For B2PN (R3m), the task is to locate the biaxial strain in the (0001) plane that gives a band gap of 1.463 eV, with a tolerance of 0.020 eV. The runs are done with HSE06@PBE in GPAW. The atomic positions and cell shapes had already been relaxed with PBE before the present calculations. We cannot choose the setting freely, because runs are possible only at 0, +1, +2 and +3 %.

A first calculation at 0 % yields 1.167 eV.

Since the first run, made at the end of the range, gave a value that was too low, every setting that could raise it lies on the same side. We take +2 % next and find 1.453 eV.

This agrees with the target within the tolerance, which concludes the search.